The task is to find the share of Zr replaced by Hf at which Zr2In3Au3 (P-4m2) has a density of 13.520 g/cm³, allowing a deviation of 0.100 g/cm³. To do so, we perform calculations with r2SCAN in the unnamed code. The available settings are limited to 0, 25, 50, 75 and 100 %, and the answer must be sought among these.

Our starting point is 75 %, which gives 13.063 g/cm³.

So far the result is too low. To find out which direction raises it, we try 25 % and obtain 12.055 g/cm³.

A straight line through the last two results reaches the target at about 98 %. The nearest available setting is 100 %, which gives 13.575 g/cm³.

The value agrees with the target of 13.520 g/cm³ within the tolerance, which concludes the search after three runs.